### Share of Al replaced by Ga required for a target film height in Al6Se5S (single layer)

Calculations with PBEsol in GPAW 26.7.0 were used to find the share of Al replaced by Ga at which the film height of Al6Se5S (single layer) came to 4.846 Å, to within 0.006 Å. Runs were available for 0, 33.3, 66.7, 83.3 and 100 %, and only for these.

Starting at 83.3 %, the calculation returned 4.862 Å. Since the result was too high and a single run gave no direction, a second run followed at 66.7 %. The result was 4.879 Å. Taking a straight line through the previous two runs, the target lay at about 99 %. 100 % was the nearest setting available and gave 4.846 Å. This lay close enough to 4.846 Å, and the search was ended after three runs.

The following table records every run in the order it was made.

```
share replaced (%)  height (Å)
83.3                     4.862
66.7                     4.879
100                      4.846
```